Selection of a crystal with a given density from a set of crystals of space group I-42m that contain oxygen

The task is to identify which of 11 crystals of space group I-42m that contain oxygen has a density of 7.82 g/cm³ within 0.10 g/cm³. Candidates are calculated one after another with SevenNet-0, using SevenNet 0.13.0. The mean atomic mass of each candidate is already known and is listed in the following table.

```
candidate,mean atomic mass (u)
BaCaRu2O6,48
InAgSn2O6,56
LaLuAl2O6,46
LaLuTi2O6,51
LaScAl2O6,33
BaSn2PbO6,68
SrNbAl2O6,33
LaYAl2O6,38
SrHf2PbO6,75
BaSrHf2O6,68
SrCaTi2O6,32
```

Among crystals of space group I-42m that contain oxygen, earlier results indicate that the density is mostly higher where the mean atomic mass is higher. This trend was used in selecting candidates.

For InAgSn2O6, the first candidate, the density is calculated to be 7.18 g/cm³.

A crystal with a higher mean atomic mass is required because the result lies below the target. BaSn2PbO6, with a mean atomic mass of 68 u, is calculated next and gives 7.84 g/cm³.

This is within the tolerance of the target, 7.82 g/cm³, and this crystal is therefore identified as the one sought. The search ended after two runs.